The question addressed here is at which thickness of a film with (001) faces the minimum direct gap of LiI (rock salt) equals 4.316 eV to within 0.006 eV. Calculations with PBEsol in GPAW are used to answer it. The available runs are restricted to the settings 5.9, 8.9, 11.8 and 14.8 Å.

The search starts at 8.9 Å, where the result is 4.356 eV.

The value is too high, but one run alone does not indicate the direction of change, so a second run follows at 11.8 Å, giving 4.313 eV. The target of 4.316 eV is reached at 11.8 Å, where the result is 4.313 eV, after two runs.